### Finding a crystal with a target band gap among crystals of four elements

Suppose we need a band gap of 1.5 eV, within 0.1 eV, and have 9 crystals of four elements to choose from. Using r2SCAN in VASP 6.6.1, we calculate the band gap of one candidate after another.

The table below lists the mean nearest-neighbour distance of every candidate, taken from earlier calculations.

```
candidate	mean nearest-neighbour distance (Å)
TaMoCN (P-6)	2.07
MgZnCd2Se4 (R3m)	2.55
Ga3InAs2P2 (Cm)	2.40
Ge3SnTe2Se2 (Pmmm)	2.92
MgZnFe2F10 (C2)	1.92
ZrZnCu2Se4 (Ama2)	2.43
TiTaNb2Ru8 (R3m)	2.67
Li4TaNb3O12 (R3)	1.92
BaCaNb2O6 (Amm2)	2.15
```

In earlier results for crystals of four elements, the band gap mostly falls as the mean nearest-neighbour distance rises, so a larger mean nearest-neighbour distance points to a smaller band gap. This guides our choice.

Candidate one is Li4TaNb3O12, and its band gap is 4.0 eV.

That is too high, so the next crystal should have a larger mean nearest-neighbour distance: MgZnCd2Se4, with 2.55 Å. It gives 1.5 eV.

This is the crystal we were looking for.